## Locating the biaxial strain in the (0001) plane at which MnBe2 (P6_3/mmc) reaches a target density

Calculations with PBE in VASP 6.6.1 determine the biaxial strain in the (0001) plane at which MnBe2 (P6_3/mmc) has a density of 4.906 g/cm³, to within 0.009 g/cm³. Runs are available only at -0.8, 0, +0.8 and +1.6 %.

First run, at +1.6 %: 4.718 g/cm³. Current result: too low. Because stretching a crystal usually lowers its density, the search moves to +0.8 %. Result: 4.777 g/cm³. By a linear estimate the target lies at about -0.95 %. The next run is at the nearest available setting, -0.8 %: 4.900 g/cm³. This meets the target of 4.906 g/cm³ within tolerance, so no further runs are needed.

Runs, in order of execution:

| strain (%) | density (g/cm³) |
|---|---|
| 1.6 | 4.718 |
| 0.8 | 4.777 |
| -0.8 | 4.900 |